The search described here concerns the strain along [010] under uniaxial stress at which the density of SiGeO4 (Cmmm) attains 5.060 g/cm³, allowing a deviation of 0.007 g/cm³. It relies on calculations with rigid-ion Morse, run in LAMMPS. Calculations can be performed only at the following settings: 0, +1, +2 and +3 %.

The search begins at +2 %, where the result is 5.075 g/cm³. It is known that stretching a crystal usually lowers its density. As the value at this stage is too high, the search proceeds to +3 %, which gives 5.042 g/cm³. The target of 5.060 g/cm³ is bracketed by the results for +2 % and +3 %, which are neighbours among the available settings, and neither is within the tolerance. The setting +2 % comes nearest, with 5.075 g/cm³, and a straight-line interpolation suggests that the target corresponds to about +2.5 %.